The biaxial strain in the (0001) plane is sought at which the minimum direct gap of K5CuSb2 (R-3m) comes to 1.072 eV, within 0.010 eV. The minimum direct gap is calculated with PBEsol in the unnamed code. Only the settings -2.4, -1.2, 0, +1.2 and +2.4 % are available for calculation.

First run, at 0 %: 0.998 eV.

Since the value is too low and one run cannot show the direction, the next run is at +1.2 %. It gives 0.925 eV.

By a straight line through the last two points, the target lies at about -1.2 %. Next run at -1.2 %, the nearest possible setting, gives 1.068 eV.

That meets the target: -1.2 %, with 1.068 eV, after three runs.

Table of runs, in the order performed:

```
strain (%),minimum direct gap (eV)
0,0.998
1.2,0.925
-1.2,1.068
```